I look for a formation energy of -1.9809 eV/atom, within 0.1000 eV/atom, among 15 crystals that contain lithium. Each candidate is calculated separately with PBEsol in ABINIT. The volume per atom of every candidate is already known from earlier calculations. I list them here.

```
candidate,volume per atom (Å³)
LiLuO2 (I4_1/amd),11.67
SrLi2Ta2O7 (I4/mmm),11.70
LiSiBSe4 (I-4),21.34
LiAlO2 (R-3m),8.09
Li2CdSiO4 (Pmm2),9.23
LiV2BiO7 (C2),13.75
LiH2BrO (Cmcm),12.27
LiTlGe (half-Heusler),22.17
LiF (rock salt),8.08
LiAg2Sn (Heusler),17.60
Rb3NaLi4O4 (Pm),15.72
K2LiBiI6 (Fm-3m),41.29
Li2VCuS4 (P-42m),23.00
LiScO2 (Pnma),11.46
NaLiGeTeO6 (R3),11.97
```

Previous results for crystals that contain lithium link volume per atom and formation energy. Those with a larger volume per atom mostly have a higher formation energy, and I choose on that basis. First candidate: LiSiBSe4. Result: -0.4976 eV/atom. That is above the target. Next is Li2CdSiO4, with a smaller volume per atom of 9.23 Å³. Result: -1.9734 eV/atom. This is the crystal I was looking for.